Biaxial strain in the (110) plane as a control on the volume per atom of NbAs (I4_1md)

This section traces a search for the biaxial strain in the (110) plane at which the volume per atom of NbAs (I4_1md) equals 17.664 Å³, within 0.050 Å³, based on PBEsol calculations performed in GPAW. It should be kept in mind that the calculations were restricted to -2, -1, 0, +1 and +2 %.

At 0 %, the initial run returns 17.133 Å³. The current value is too low, and the physics offers a clear guide here: stretching a crystal usually gives it more volume. Following this, the search turns to +2 %, where the value is 17.684 Å³. That result is close enough to the target, so no further runs are needed. In total the search took two runs.